I want to find the pressure at which the lattice parameter c of PtWSe4 (P2/m) reaches 6.633 Å, within 0.001 Å, using rVV10 calculations in the unnamed code. My runs have to be done at one of 0, 0.5, 1 and 1.5 GPa.

The first run, at 0.5 GPa, gives 6.640 Å.

So far the result is too high. I know that pressure usually shortens the lattice parameters, so the next setting to try was 1.5 GPa. It gave 6.629 Å.

A straight line through the last two runs reaches the target at about 1.14 GPa. The nearest setting available is 1 GPa, which gives 6.635 Å.

Neither 1 GPa nor 1.5 GPa gets within tolerance of the target, although 6.633 Å lies between their results and they are adjacent settings. I note 1 GPa as the closest, with 6.635 Å. A straight line through both results crosses 6.633 Å at about 1.17 GPa.